Using LDA in SIESTA, I searched for the pressure at which the calculated minimum direct gap of YScGaN3 (Imm2) equals 1.41 eV to within 0.01 eV. The crystal structures were relaxed beforehand with PBEsol. Calculations can be carried out only at the following settings: 0, 5, 10 and 15 GPa.

I began at 0 GPa and obtained 1.50 eV. Starting from an extreme setting gave a value that was too high. With every remaining setting on one side, 5 GPa was tried next, and the result was 1.47 eV.

From a linear estimate through the last two points, the target should lie at roughly 15.0 GPa. I chose 15 GPa as the nearest available setting, which gave 1.37 eV. A linear estimate from the last two runs places the target near 11.0 GPa. I therefore ran at 10 GPa, the closest setting available, and obtained 1.43 eV. Neither 10 GPa nor 15 GPa brought the result within the tolerance, although these adjacent settings bracket the target of 1.41 eV. The best of the two is 10 GPa, at 1.43 eV. By linear interpolation, the target would be met at approximately 11.7 GPa.